Setting the biaxial strain in the (111) plane for a given strain normal to the plane of BaSnO3 (cubic perovskite)

Sought is the biaxial strain in the (111) plane at which BaSnO3 (cubic perovskite) has a strain normal to the plane of −0.5 % (within 0.1 %). Calculations with PBEsol in VASP are used for this. The runs are restricted to -2, -1, +1 and +2 %.

First, −1 % is tried. This gives 0.6 %.
Because a crystal that is stretched in a plane usually gets thinner across it, a value that is too high indicates on which side the next setting should lie. The setting +1 % was taken and yielded −0.6 %.
With this, the target of −0.5 % is met within the tolerance, and the search is ended.